At which biaxial strain in its plane does the minimum direct gap of WMoS4 (single layer) come to 2.24 eV? We accept results within 0.02 eV. The calculations use HSE06 in VASP. The relaxation of the structures was done beforehand, with PBE. The runs are limited to -1.5, -0.75, 0, +0.75 and +1.5 %.

The first result, at -0.75 %, is 2.33 eV.

That is too high. To find out which way to go, we make a second run at -1.5 %. The result is 2.40 eV.

A linear estimate from the last two runs gives about +0.21 %. The closest setting we have is 0 %. The run there gives 2.24 eV.

This is within the tolerance of the target, so the search ends.